Picking a crystal by density from crystals that contain niobium

Target: a density of 4.3 g/cm³ (tolerance 0.2 g/cm³) among 13 crystals that contain niobium. I run PBE in VASP 6.6.1 on one candidate after another.

The candidates with their known mean atomic mass:

| candidate | structure | mean atomic mass (u) |
|---|---|---|
| TaNbAg2O6 | C2 | 58.56 |
| Nb5Si3 | P6_3/mcm | 68.60 |
| CsLiNb2O6 | R3m | 42.17 |
| NbW2Mo2 | C2/m | 130.50 |
| Nb2SeS | P-6m2 | 74.21 |
| Ti2TaNbAl4Ru8 | I4/mmm | 80.38 |
| Li2TaNbO6 | P4/mmm | 38.37 |
| NbRuN | P3m1 | 69.33 |
| LuNbN2F2 | P-4m2 | 55.65 |
| Hf3NbFe8 | P3m1 | 89.59 |
| Hf3Nb5C2N6 | Amm2 | 69.25 |
| TiNbCo4 | F-43m | 62.75 |
| K2NbVO6 | Fm-3m | 31.80 |

For crystals that contain niobium, earlier results suggest that the density is mostly higher where the mean atomic mass is higher. I pick candidates on that basis. First candidate: TaNbAg2O6. Its density comes out as 5.8 g/cm³. The result is too high. Next is CsLiNb2O6, with a mean atomic mass of 42.17 u, which is lower. It gives 4.9 g/cm³. Too high, so next a crystal with a lower mean atomic mass: Li2TaNbO6, at 38.37 u. It gives 5.1 g/cm³. The result for Li2TaNbO6 moved away from the target, against the rule of thumb, so mean atomic mass is not all that counts. I carry on. Since the value is too high, I pick K2NbVO6, whose mean atomic mass is lower at 31.80 u. Result: 4.4 g/cm³. It matches 4.3 g/cm³ within the tolerance, so this is the crystal I wanted.